We want the ionisation energy of SiO2 (rutile) to come to 10.008 eV, give or take 0.010 eV, and we look for the thickness of a film with (100) faces that does this. Each run is an HSE06@PBE calculation in GPAW. Before these calculations, the structures had been relaxed with r2SCAN, which is not the method used for the values here. The available settings are 4.2, 6.3, 8.4 and 10.5 Å, and no others can be used for a run.

The first run, at 4.2 Å, gives 10.243 eV. With the first run at one end of the range giving too high a value, the search can only continue toward the other end. The next step is 6.3 Å, which yields 10.082 eV. Right direction, not yet far enough. Going on to 8.4 Å gives 10.014 eV. That is within the tolerance, and the search ends here.